# Search over share of Sn replaced by Ge for a given density of states near the Fermi level of VSnH (P-6m2)

Aim: find the share of Sn replaced by Ge at which the density of states near the Fermi level of VSnH (P-6m2) reaches 0.413 states/eV per atom, within 0.020 states/eV per atom. Calculations with PBEsol in FLEUR answer this. The available settings are 0, 25, 50, 75 and 100 %. No other setting can be run.

The search starts at 50 %. The result is 0.566 states/eV per atom.

The value so far is too high. A second run follows at 25 %, to see which way to go. Result: 0.690 states/eV per atom.

From the last two runs, a straight line puts the target at about 81 %. At 75 %, the closest setting, the run gives 0.486 states/eV per atom.

Drawing a straight line through the last two results points to about 93 %. The next run is at 100 %, the nearest possible. It gives 0.425 states/eV per atom.

This lies within the tolerance. The search is complete after four runs.